A target maximum zone-centre phonon frequency without LO shift among crystals that contain indium

Among 13 crystals that contain indium, one with a maximum zone-centre phonon frequency without LO shift of 119.4 cm⁻¹ is sought, within 10.0 cm⁻¹. The candidates are calculated one by one with PBE in GPAW 26.7.0.

Earlier calculations give the mean nearest-neighbour distance for every candidate. They are listed here.

| candidate | mean nearest-neighbour distance (Å) |
|---|---|
| AlInO3 (R3c) | 1.95 |
| AlIn3 (Cu3Au type) | 3.28 |
| NaSrIn3P4 (P-43m) | 2.68 |
| AlInAsP (P3m1) | 2.48 |
| AlInBiP (Pmm2) | 2.58 |
| CsInI2 (P-3m1) | 3.66 |
| GaInBiAs (R3m) | 2.62 |
| KInBr2 (P-3m1) | 3.35 |
| Li2InTl (F-43m) | 3.03 |
| CuInS2 (R-3m) | 2.27 |
| GaInAs2 (R3m) | 2.54 |
| In2S3 (R-3c) | 2.59 |
| In2SbP (P-4m2) | 2.68 |

For crystals that contain indium, earlier data link mean nearest-neighbour distance and maximum zone-centre phonon frequency without LO shift in opposite directions. A larger mean nearest-neighbour distance mostly comes with a lower maximum zone-centre phonon frequency without LO shift. The search follows this link. For CsInI2, the first candidate, the maximum zone-centre phonon frequency without LO shift is 71.9 cm⁻¹. The result is below the target. The next candidate should have a smaller mean nearest-neighbour distance. That is KInBr2, at 3.35 Å, which gives 121.5 cm⁻¹. This crystal meets the target. No further candidates were checked.